The task is to find, among 10 crystals that contain vanadium, one with a Fermi velocity of 4.143 ×10⁵ m/s ± 0.070 ×10⁵ m/s. Candidates are calculated one by one with AM05 in VASP. Earlier calculations provide the volume per atom of every candidate. The table shows them.

```
candidate   structure  volume per atom (Å³)
TaVSiC            R3m                12.556
V2Ga           I4/mmm                13.437
V2AlC            R-3m                11.925
VN          rock salt                 8.471
VWN2             Imm2                 9.214
V3Ag       Cu3Au type                13.932
V3Pd       Cu3Au type                13.461
V3Zn       Cu3Au type                13.029
ZrVC2            R-3m                10.616
NbVCN            P3m1                 9.601
```

The candidates are crystals that contain vanadium. In earlier results for such crystals, a larger volume per atom mostly went with a lower Fermi velocity. This rule guides the search.

The search starts with TaVSiC, whose Fermi velocity is 3.510 ×10⁵ m/s.

This is below the target. A candidate with a smaller volume per atom is needed, and ZrVC2 (10.616 Å³) is chosen. It gives 4.060 ×10⁵ m/s.

That is too low. The next candidate has a smaller volume per atom. It is NbVCN, at 9.601 Å³, and it gives 3.706 ×10⁵ m/s.

Against the rule of thumb, NbVCN moved the result further from the target. The volume per atom alone does not settle it. The search continues. To raise the value, a crystal with a smaller volume per atom is needed. VN, with 8.471 Å³, gives 4.480 ×10⁵ m/s.

A straight line through the last two results puts the target at a volume per atom of about 8.963 Å³. Of the candidates left, VWN2 is closest, at 9.214 Å³. It gives 4.105 ×10⁵ m/s.

This crystal is the one sought. No further candidates need checking.